# Finding the biaxial strain in the (010) plane that gives MgZnCd2O4 (Cmc2_1) the wanted volume per atom

We want to find the biaxial strain in the (010) plane that brings the volume per atom of MgZnCd2O4 (Cmc2_1) to 14.098 Å³, within 0.020 Å³. The volume per atom is calculated with CHGNet 0.3.0, using the chgnet package. Calculations can be run only at the following settings: -3.6, -2.4, -1.2 and 0 %.

We start at -1.2 %, which gives 14.376 Å³. With the result too high, the choice of the next setting follows from the fact that stretching a crystal usually gives it more volume. Running -3.6 % gives 14.097 Å³. This is within the tolerance, so the search ends here after two runs.